### NiAuSn8 (C222): strain normal to the plane against biaxial strain in the (001) plane

Aim: find the biaxial strain in the (001) plane at which NiAuSn8 (C222) has a strain normal to the plane of 0.8 % (tolerance 0.1 %). Method: r2SCAN, run in the unnamed plane-wave code. The available settings are -2, -1, +1 and +2 %. No runs are possible between or beyond them.

First run at -2 %: 1.0 %. The result is too high, and a crystal that is stretched in a plane usually gets thinner across it. Moved to -1 % accordingly, which gives 0.5 %. Result: no setting found. -2 % and -1 % bracket the target of 0.8 % but both miss it by more than the tolerance, and no setting lies between them. Best is -2 % (1.0 %). Linear estimate for the target: about -1.6 %.